The biaxial strain in the (10-10) plane is sought at which the density of GaInAs2 (P3m1) comes to 5.385 g/cm³, within 0.007 g/cm³. The density is calculated with GFN1-xTB in tblite 0.8.0. Only the settings 0, +0.8, +1.6 and +2.4 % are available for calculation.

First run, at 0 %: 5.482 g/cm³. The value is too high. Given that stretching a crystal usually lowers its density, the appropriate next setting is +0.8 %. The run with +0.8 % gives 5.434 g/cm³. The linear estimate is about +1.62 %, and the nearest setting available is +1.6 %. It gives 5.386 g/cm³. This is within the tolerance, and the search ends.